## TlBr (rock salt): the thickness of a film with (001) faces for a given ionisation energy

This search looks for the thickness of a film with (001) faces that gives TlBr (rock salt) an ionisation energy of 6.44 eV ± 0.01 eV. The runs are made with PBE0@PBE in GPAW 26.7.0. The structures were relaxed with PBE before these calculations. Runs are possible only at 6.8, 10.2, 13.5 and 16.9 Å.

The first run, at 16.9 Å, gives 6.41 eV. At the extreme setting of the first run, the value is too low. This leaves settings on one side only. The search moves to 10.2 Å. It gives 6.52 eV. The target is bracketed by the runs at 10.2 Å and 16.9 Å. A run in between, at 13.5 Å, gives 6.44 eV. The result is close enough to the target. No further runs are needed.

Each run above appears in the table below. The rows follow the order of the runs.

| thickness (Å) | ionisation energy (eV) |
|---|---|
| 16.9 | 6.41 |
| 10.2 | 6.52 |
| 13.5 | 6.44 |